### Adjusting the biaxial strain in the (11-20) plane until Zn2SiSnO6 (R3) has the required density

Goal: find the biaxial strain in the (11-20) plane at which Zn2SiSnO6 (R3) has a density of 5.97 g/cm³ (±0.01 g/cm³). All runs used PBEsol in SIESTA 5.4.2. Runs are only available at 0, +1.2, +2.4 and +3.6 %.

A first run at 0 % gives 6.22 g/cm³. Stretching a crystal usually lowers its density. With the current value too high, that points to +1.2 %, and the run there gives 6.14 g/cm³. The last two runs, joined by a straight line, put the target near +3.7 %. The closest available, +3.6 %, gives 5.97 g/cm³. That is close enough, so the search stops after three runs.

Full list of runs, in the order in which they were done:

<table>
<tr><th>strain (%)</th><th>density (g/cm³)</th></tr>
<tr><td>0</td><td>6.22</td></tr>
<tr><td>1.2</td><td>6.14</td></tr>
<tr><td>3.6</td><td>5.97</td></tr>
</table>